Screening of sodium-doped crystals for change in volume per atom

Which of 11 sodium-doped crystals has a change in volume per atom of 2.048 %, within 0.100 %? The change in volume per atom is calculated for one candidate at a time with PET-OMat-S+D3(BJ) in UPET.

Earlier calculations provide the distance to the site's neighbours for every candidate, as shown below.

```
candidate	crystal structure	defect	mean distance to neighbours (Å)
InSe	R3m	Na-doped, cell of 28 atoms	2.90
InN	wurtzite	Na-doped, cell of 48 atoms	2.30
GaN	wurtzite	Na-doped, cell of 36 atoms	2.21
LiAlO2	P4_12_12	Na-doped, cell of 32 atoms	2.19
KMgF3	cubic perovskite	Na-doped, cell of 35 atoms	2.80
MgTe	wurtzite	Na-doped, cell of 36 atoms	2.93
AlN	wurtzite	Na-doped, cell of 48 atoms	2.17
LiTaO3	R3c	Na-doped, cell of 40 atoms	2.32
Sr3Sc2O6	I4/mmm	Na-doped, cell of 33 atoms	2.65
Li7TaO6	R3	Na-doped, cell of 28 atoms	2.18
InCdAgSe3	Cm	Na-doped, cell of 36 atoms	2.74
```

Candidates are selected according to a trend among sodium-doped crystals: earlier results show that a larger distance to the site's neighbours mostly goes with a smaller change in volume per atom.

Na-doped InSe is taken first and gives -0.384 %.

Since the value is too low, Na-doped LiTaO3 follows, with its smaller distance to the site's neighbours of 2.32 Å. The result is 2.090 %.

The search ends here, as this crystal fulfils the requirement.